This report tracks a search among 10 crystals of space group R3 that contain tin for a shear modulus of 54.64 GPa within 2.00 GPa, using PET-MAD-S 1.6 in UPET 0.3.1, one candidate per run.

Earlier calculations have already provided the mean nearest-neighbour distance of every candidate:

| candidate | mean nearest-neighbour distance (Å) |
|---|---|
| Al3Pd4Sn | 2.60 |
| MgCdSn2O6 | 2.07 |
| CuPdSn2 | 2.64 |
| Ru4SiSn3 | 2.51 |
| Ge3Sn3N8 | 1.89 |
| Ru4GeSn3 | 2.56 |
| Cu3Au2PdSn6 | 2.62 |
| GeSn6C5 | 2.23 |
| Cu3AuPd2Sn6 | 2.62 |
| CuAuSn2 | 2.65 |

Earlier results for crystals of space group R3 that contain tin show that those with a larger mean nearest-neighbour distance mostly have a lower shear modulus. This guides the choice.

The first candidate is GeSn6C5, with a shear modulus of 65.29 GPa. Since the value is too high, we pick Ru4SiSn3, whose mean nearest-neighbour distance is larger at 2.51 Å. The result is 65.18 GPa. Above target. The next candidate, CuAuSn2, has a larger mean nearest-neighbour distance of 2.65 Å and gives 24.03 GPa. A linear estimate from the last two results places the target near a mean nearest-neighbour distance of 2.55 Å. The closest remaining candidate is Ru4GeSn3, at 2.56 Å, which gives 62.36 GPa. The last two results, joined by a straight line, point to a mean nearest-neighbour distance near 2.58 Å. Among those left, Al3Pd4Sn at 2.60 Å is closest, and it gives 54.86 GPa. With the target, 54.64 GPa, met, this is the crystal sought. The search ends after five runs.